Using PBEsol in ABINIT, we search for the strain along [001] under uniaxial stress at which the density of Pb2SeS (P4/mmm) comes to 7.980 g/cm³, allowing a deviation of 0.010 g/cm³. We can run the calculation only at -2, -1, 0, +1 and +2 %.

The search opens with a run at 0 %. It yields 8.040 g/cm³. So far the value is too high. Given that stretching a crystal usually lowers its density, the search turns to +1 %, where the calculation yields 7.976 g/cm³. Here the result reaches the target of 7.980 g/cm³ within the tolerance, and the search ends.